**Going through crystals of space group I4/mcm to match a mean nearest-neighbour distance**

Let's search 12 crystals of space group I4/mcm for one whose mean nearest-neighbour distance comes to 2.713 Å, within 0.030 Å, calculating one candidate at a time with SevenNet-l3i5 in SevenNet. What we have to start with is the mean atomic mass of each one:

```
candidate  mean atomic mass (u)
Co2B                      42.89
Hf2Si                    128.35
SrZrO3                    45.37
AlBiO3                    56.79
InTlTe2                  143.60
InTlSe2                  119.29
Ni2B                      42.73
MnSi2                     37.04
SrNbO3                    45.70
InTlS2                    95.83
SrTiO3                    36.70
W5SiB2                   121.11
```

So for crystals of space group I4/mcm, earlier results say the mean atomic mass and the mean nearest-neighbour distance mostly rise together. A higher mean atomic mass tends to mean a larger mean nearest-neighbour distance, and we pick on that basis.

First up is Co2B, at 2.128 Å. This undershoots. The search turns to InTlSe2, whose mean atomic mass is higher at 119.29 u. The result is 2.861 Å. From a straight line through the last two results, we'd want a mean atomic mass around 103.86 u. That points to InTlS2 (95.83 u), with a result of 2.734 Å. So the search is over, since this crystal is the one being looked for.